**Finding the share of In replaced by Al that sets the longitudinal speed of sound of In4SbAsP2 (Pm)**

At which share of In replaced by Al does the longitudinal speed of sound of In4SbAsP2 (Pm) reach 4.062 km/s, within 0.100 km/s? Calculations with PET-OMat-S+D3(BJ) in UPET answer this. Only the values 0, 25, 50, 75 and 100 % can be sampled in the calculations.

The search begins at 50 %, which gives 4.824 km/s. Too high so far. To find the direction, a second run is made at 25 %, giving 4.339 km/s. A straight line through the last two runs reaches the target at about 11 %. The nearest available setting is 0 %, which gives 4.071 km/s. This meets the target of 4.062 km/s within the tolerance. The search ends.

Below is the full list of runs, in the order in which they were made.

| share replaced (%) | longitudinal speed of sound (km/s) |
|---|---|
| 50 | 4.824 |
| 25 | 4.339 |
| 0 | 4.071 |